At which shear strain between [001] and [100] does the mean nearest-neighbour distance of HfVRe (Imma) attain 2.6890 Å, within a tolerance of 0.0020 Å? This question is addressed by PBEsol calculations in VASP. The available runs are restricted to settings of 0, +1.5, +3 and +4.5 %.

A first calculation is made at +3 %, giving 2.7014 Å. The result exceeds the target. As the direction of the dependence is not yet known, a further run at 0 % is performed, yielding 2.7248 Å.

From a linear estimate through the last two points, the target is expected near +4.6 %. We therefore run at +4.5 %, the closest available setting, and obtain 2.6888 Å. With this result inside the tolerance, the search is complete after three runs in total.